# The share of P replaced by As needed for a given lattice parameter c of ZnSiP2 (I-42d)

Calculations with PET-OMAD-S in UPET are used to find at which share of P replaced by As the lattice parameter c of ZnSiP2 (I-42d) equals 10.551 Å, within 0.020 Å. Calculations are available only at 0, 25, 50, 75 and 100 %.

The first run, at 0 %, gives 10.450 Å.

The search began at the end of the range of settings, where the result came out too low. This leaves settings on one side only. With 50 % the calculation gives 10.695 Å.

By a linear estimate from the last two runs, the target lies at about 21 %. The closest setting that can be used is 25 %, and it gives 10.560 Å.

That is close enough to the target of 10.551 Å, and the search stops here.